Searching among crystals that contain silicon for a target maximum instantaneous d-shell moment

We want a crystal with a maximum instantaneous d-shell moment of 0.97 μB, within 0.03 μB, from a list of 13 crystals that contain silicon. Method: PBEsol+DMFT, program: w2dynamics 1.1.5 on the bands of Quantum ESPRESSO 7.5, one candidate per run. Before these calculations, all structures had been relaxed with r2SCAN. The DMFT results are for the paramagnetic state at 600 K. For a start, here is the maximum lasting d-shell moment of each candidate from earlier calculations.

| candidate | structure | max. lasting moment of a d shell (μB) |
|---|---|---|
| Ti2SiGe | P2_1/c | 0.1 |
| TiPtSiGe | Pmn2_1 | 0.1 |
| NbSi3C4 | P3m1 | 0.1 |
| HfTiSi | P-62m | 0.1 |
| W2Mo4Si3 | C2 | 0.1 |
| Ti2NbWSi4 | Pmm2 | 0.1 |
| MoSi3C4 | P3m1 | 0.1 |
| NiPtSi4 | P4/mmm | 0.0 |
| RuSi | Pnma | 0.1 |
| TaCo2Si2 | I4/mmm | 0.1 |
| V6SiSn | Pm-3 | 0.3 |
| TaNbSi2C4 | P3m1 | 0.1 |
| NiPtSi2 | Pmn2_1 | 0.0 |

Earlier results for crystals that contain silicon show that those with a larger maximum lasting d-shell moment mostly have a larger maximum instantaneous d-shell moment, which helps pick the next candidate.

1. Starting with TaNbSi2C4: 1.62 μB.
2. Too high, so we chose NiPtSi4, with a smaller maximum lasting d-shell moment of 0.0 μB. It gives 0.98 μB.

That settles it: this is the crystal we were looking for.